Biaxial strain in the (010) plane needed to reach a target mean nearest-neighbour distance for Li4TeO5 (P-1)

Using VASP 6.6.1 with PBEsol, we look for the biaxial strain in the (010) plane at which the mean nearest-neighbour distance of Li4TeO5 (P-1) comes to 1.9616 Å, to within 0.0020 Å. At settings other than -4.5, -3, -1.5 and 0 %, no runs can be done.

With −4.5 % as the starting point, the value is 1.9309 Å. The value so far is too low. Since stretching a crystal usually moves its atoms apart, the next run moves to −3 %, which gives 1.9453 Å. Drawing a straight line through the last two points puts the target near −1.3 %, so −1.5 % comes next and gives 1.9606 Å. The target of 1.9616 Å is met within the tolerance, and the search is complete after three runs.